**Selecting among films with (110) faces a crystal with a chosen ionisation energy**

In this example we ask which of 9 films with (110) faces has an ionisation energy of 3.311 eV, within 0.200 eV. The ionisation energy is calculated for one candidate at a time, using HSE06 in the unnamed code. It should be mentioned that the crystal structures were taken from an earlier relaxation with r2SCAN. For each candidate, the band gap is known from earlier calculations and is shown below.

<table>
<tr><th>candidate</th><th>crystal structure</th><th>film</th><th>band gap (eV)</th></tr>
<tr><td>BaSrSi4(110)</td><td>C222_1</td><td>20.0 Å</td><td>0.28</td></tr>
<tr><td>BiAsSe(110)</td><td>Pnma</td><td>7.0 Å</td><td>0.73</td></tr>
<tr><td>HfO2(110)</td><td>P4_2/mnm</td><td>13.8 Å</td><td>5.36</td></tr>
<tr><td>Hf2InPt2Sb(110)</td><td>I-42d</td><td>4.5 Å</td><td>0.29</td></tr>
<tr><td>LaNiBi(110)</td><td>half-Heusler</td><td>9.4 Å</td><td>0.68</td></tr>
<tr><td>LuVO4(110)</td><td>I4_1/amd</td><td>5.0 Å</td><td>4.65</td></tr>
<tr><td>AlN(110)</td><td>zinc blende</td><td>9.3 Å</td><td>3.88</td></tr>
<tr><td>TiNiGe(110)</td><td>half-Heusler</td><td>11.9 Å</td><td>0.54</td></tr>
<tr><td>Li2VO2F(110)</td><td>C2/m</td><td>7.9 Å</td><td>1.84</td></tr>
</table>

Within films with (110) faces, earlier results show that the ionisation energy is mostly higher when the band gap is larger. This observation guides the choice that follows.

We begin with HfO2(110). Its ionisation energy comes out as 8.421 eV. We are above the target, so we look for a smaller band gap. The choice falls on Hf2InPt2Sb(110), with 0.29 eV, which gives 4.124 eV. The result lies above the target. We therefore turn to BaSrSi4(110), which has a smaller band gap of 0.28 eV, and obtain 3.432 eV. This is the crystal we were looking for, and the search ends here after three runs.